Which of 14 films with (11-20) faces has an electron affinity of 4.29 eV, within 0.08 eV? We answer this by calculating the electron affinity of one candidate after another with r2SCAN in VASP. The geometries entering these calculations had been relaxed with PBEsol. For each candidate, the band gap from earlier calculations is given below.

| candidate | crystal structure | film | band gap (eV) |
|---|---|---|---|
| LiAlS2(11-20) | R3m | 11.3 Å | 2.67 |
| Pb2SeS(11-20) | R-3m | 4.2 Å | 1.95 |
| La2ScAlO6(11-20) | R-3 | 11.1 Å | 4.26 |
| In2SbP(11-20) | P3m1 | 6.6 Å | 0.89 |
| Pb2TeSe(11-20) | R-3m | 8.9 Å | 1.20 |
| MgZn3O4(11-20) | P3m1 | 8.1 Å | 2.12 |
| ScGaInN3(11-20) | P3m1 | 6.3 Å | 0.16 |
| BiSb(11-20) | R3m | 13.3 Å | 0.32 |
| AlAs(11-20) | wurtzite | 6.0 Å | 1.25 |
| Mg5Zn5Te4Se6(11-20) | – | 10 Å, Te at the surface | 2.81 |
| ScGaN2(11-20) | R3m | 9.9 Å | 2.04 |
| AlBN2(11-20) | P3m1 | 4.3 Å | 2.34 |
| CaAlAs(11-20) | P3m1 | 7.9 Å | 0.49 |
| Cd2HgTe2Se(11-20) | P3m1 | 4.5 Å | 2.05 |

For films with (11-20) faces, earlier results indicate that the electron affinity is mostly smaller where the band gap is larger. This trend guides the search. For ScGaN2(11-20), the first candidate, the electron affinity comes out as 2.33 eV. To raise the result, we select ScGaInN3(11-20), with a smaller band gap of 0.16 eV. Its value is 4.46 eV. From the last two results, a linear estimate suggests a band gap of about 0.31 eV. Among the remaining crystals, BiSb(11-20) (0.32 eV) is closest, and its value is 4.24 eV. This matches the target of 4.29 eV, so the search ends with this crystal.